Looking among crystals that contain sodium for a given maximum zone-centre phonon frequency without LO shift

We want to find, among 13 crystals that contain sodium, a crystal whose maximum zone-centre phonon frequency without LO shift is 667.17 cm⁻¹, allowing 20.00 cm⁻¹. The maximum zone-centre phonon frequency without LO shift is calculated for one candidate after another with PBEsol in VASP 6.6.1. Before choosing, we list the mean nearest-neighbour distance of each candidate, which earlier calculations have already provided.

```
candidate,structure,mean nearest-neighbour distance (Å)
NaGaO2,P6_3/mmc,2.0415
Na3LiBr4,P-43m,2.6508
NaIn3P2Te2,P-4m2,2.6770
NaBiS2,R-3m,2.8409
NaTaN2,R-3m,2.1997
NaSrCO3F,P-6m2,1.8075
Na3CaBiSe4,P-43m,2.8359
NaAlSi,P4/nmm,2.7455
NaNdMgHg,F-43m,3.2365
NaLiCu2Se2,P4mm,2.6048
Na2O,Pn-3m,2.1676
NaSe3N,R-3c,2.0745
NaLi2F3,P2/m,2.0879
```

We are guided by earlier results for crystals that contain sodium, in which those with a larger mean nearest-neighbour distance mostly show a lower maximum zone-centre phonon frequency without LO shift.

First we calculate Na2O and obtain 431.97 cm⁻¹. That is too low, so we turn to a crystal with a smaller mean nearest-neighbour distance: NaSrCO3F, whose mean nearest-neighbour distance is 1.8075 Å. It gives 1419.03 cm⁻¹. From a linear estimate based on the last two results, the target lies at a mean nearest-neighbour distance of about 2.0818 Å. The nearest remaining candidate, NaLi2F3 with 2.0879 Å, gives 544.03 cm⁻¹. If we draw a straight line through the last two results, the target falls at a mean nearest-neighbour distance of roughly 2.0484 Å. The closest candidate left is NaGaO2, at 2.0415 Å, which yields 649.86 cm⁻¹. The search is complete after four runs, since this crystal meets the requirement.